## A longitudinal speed of sound to order: choosing from crystals of space group Fm-3m

The task: find among 8 crystals of space group Fm-3m one whose longitudinal speed of sound is 5.62 km/s, within 0.02 km/s. I worked through the candidates one at a time with MEAM in LAMMPS 22 Jul 2025.

Before choosing, it helps to look at the volume per atom of the candidates, which earlier calculations have already supplied. The table below gathers them.

| candidate | volume per atom (Å³) |
|---|---|
| MnFeCo6 | 11.25 |
| Fe3Ni | 11.66 |
| Fe3Co | 11.63 |
| Co7Ni | 11.03 |
| CoPt7 | 14.71 |
| Co7Pt | 12.09 |
| CoNi7 | 10.95 |
| MnFeNi6 | 11.27 |

In earlier results for crystals of space group Fm-3m, a larger volume per atom is mostly paired with a lower longitudinal speed of sound. I used that pattern to decide which candidate to try.

First up is Fe3Co, with a longitudinal speed of sound of 6.11 km/s. Since the value is too high, I chose Co7Pt, with a volume per atom of 12.09 Å³, which is larger. The result is 5.62 km/s. This is the crystal I was looking for, and the search ends after two runs.